At which biaxial strain in the (100) plane does the volume per atom of BPO4 (I-4) come to 10.51 Å³, within 0.03 Å³? Calculations with r2SCAN in GPAW 26.7.0 answer this. Runs are available only at the following settings: 0, +1, +2 and +3 %.

At +3 %, the starting point, the result is 11.13 Å³. The value so far is too high. Since stretching a crystal usually gives it more volume, the next setting to try is +2 %, and it gives 10.92 Å³. A linear estimate from the last two runs points to about 0.0 %. The run is made at 0 %, the nearest available setting, and yields 10.51 Å³. That falls within the tolerance, which completes the search in three runs.

For reference, here are all the runs described above, in the order they were carried out.

```
strain (%)  volume per atom (Å³)
3                          11.13
2                          10.92
0                          10.51
```